Calculations with RPBE in PySCF were run to find the biaxial strain in the (11-20) plane that brought the minimum direct gap of LiF (wurtzite) to 8.043 eV within 0.005 eV. All calculations used structures previously relaxed at the PBEsol level. The calculations could be set up at -2, -1, 0, +1 and +2 % and at no other settings.

The starting point was 0 %. The result was 8.020 eV.

Too low. A further run at -1 % was made to establish the direction and returned 8.041 eV. That value lay within the tolerance, and the search was closed.